Which of 12 crystals of space group P-4m2 has a band gap of 0.50 eV, within 0.04 eV, is settled here by calculating the candidates one after another with r2SCAN+D3(BJ) in VASP. All calculations start from structures relaxed earlier with PBEsol. Listed below is the mean atomic mass of each candidate, which is already known.

| candidate | mean atomic mass (u) |
|---|---|
| GaInAs2 | 84 |
| Ga4Sb3N | 82 |
| In2SbAs | 107 |
| InAlSb2 | 96 |
| InBN2 | 38 |
| Bi2SCl2O | 89 |
| Ga2SbP | 73 |
| GaInN2 | 53 |
| Bi2TeCl2O | 105 |
| Ga2BiAs | 106 |
| HgCdTe2 | 142 |
| GaInBi2 | 151 |

Earlier results for crystals of space group P-4m2 show that those with a higher mean atomic mass mostly have a smaller band gap. This guides the choice among the candidates.

Starting with Ga4Sb3N, the calculation gives 0.00 eV. Next comes GaInN2, chosen for its lower mean atomic mass of 53 u because the last result was too low, and it yields 0.67 eV. The last two results, joined by a straight line, point to a mean atomic mass of about 60 u. With 73 u, Ga2SbP comes closest of the remaining candidates. Its result is 0.49 eV. This crystal is therefore the one that was sought.